The minimum optical phonon frequency of crystals of space group P-4m2 and the search for a target value

In this section I try to find which of 12 crystals of space group P-4m2 has a minimum optical phonon frequency of 87.74 cm⁻¹ to within 9.00 cm⁻¹, calculating the minimum optical phonon frequency of one candidate after another with PBE+D3(BJ) in CP2K 2026.2. The bulk modulus of each candidate is already known from earlier calculations and is listed in the table below.

```
candidate  bulk modulus (GPa)
In2AsP                  52.71
GePb4C3                 61.76
B2PN                   225.84
CdHgS2                  57.66
Al2PN                  122.33
SiGeSn2                 49.84
GaAlN2                 188.17
In2PN                   87.24
In2SbAs                 46.78
Al4As3P                 75.95
AlInBi2                 38.64
GePb2C                  49.88
```

Since earlier results for crystals of space group P-4m2 show that a higher bulk modulus generally comes with a higher minimum optical phonon frequency, this was used as a guide in the search. The first calculation was done for GaAlN2, and the result is 251.04 cm⁻¹. Since the result is too high, I chose a crystal with a lower bulk modulus next, namely Al2PN (122.33 GPa), and it gives 211.76 cm⁻¹. Because the last result is too high, CdHgS2 was taken next, as its bulk modulus of 57.66 GPa is lower, and the calculation gives 30.51 cm⁻¹. From a linear estimate based on the last two results, the target lies at a bulk modulus of about 78.08 GPa. I therefore chose Al4As3P, the nearest remaining candidate with 75.95 GPa, which gives 83.40 cm⁻¹. This is close enough to the target of 87.74 cm⁻¹, so this crystal is the one that was sought, found after four runs.